# A crystal with the wanted Young's modulus among crystals of space group P-3m1 that contain carbon

We go through 13 crystals of space group P-3m1 that contain carbon one at a time, computing the Young's modulus with PET-OMat-S in UPET 0.3.1, until one lands within 10.0 GPa of 444.1 GPa.

The volumes per atom of the candidates come from earlier calculations and are listed below.

| candidate | volume per atom (Å³) |
|---|---|
| Mn9Cu3C2N | 11.3 |
| MgTl2C2 | 17.3 |
| V3MoC2 | 11.4 |
| Hf5TaSi2C4 | 14.3 |
| TaNbC | 14.1 |
| Mn4Sn2CN | 12.6 |
| Zr2HfCN2 | 12.3 |
| ZrTaC2 | 12.1 |
| TiCrAlC | 12.5 |
| HfTaAlC | 15.6 |
| Zr4In2CN | 18.1 |
| Ta2NbC3 | 11.3 |
| Ta2VC3 | 10.5 |

The choice follows a trend from earlier results: in crystals of space group P-3m1 that contain carbon, the volume per atom and Young's modulus mostly move in opposite directions, so a larger volume per atom points to a lower Young's modulus.

The calculation for TiCrAlC, our first pick, gives 260.1 GPa. Too low. We pick Ta2VC3 with a smaller volume per atom of 10.5 Å³ and obtain 466.2 GPa. Too high. We pick Ta2NbC3 with a larger volume per atom of 11.3 Å³ and obtain 438.5 GPa. This crystal fits 444.1 GPa, so the search closes after three runs.